## Search over share of O replaced by S for the formation energy of HfSnO4 (P-42_1m)

HfSnO4 (P-42_1m), formation energy. Want −1.437 eV/atom, within 0.070 eV/atom. Will scan share of O replaced by S. r2SCAN calculations in VASP. The available settings are 0, 25, 62.5, 75 and 100 %. Nothing in between can be run.

Started at 25 %. Result: −2.276 eV/atom. Under the target. A second setting is needed, 62.5 %. Result is −1.592 eV/atom. By a straight line through the last two points, the target lies at about 71 %. The run at 75 %, the closest setting available, gives −1.413 eV/atom. Close enough to −1.437 eV/atom. Search done after three runs.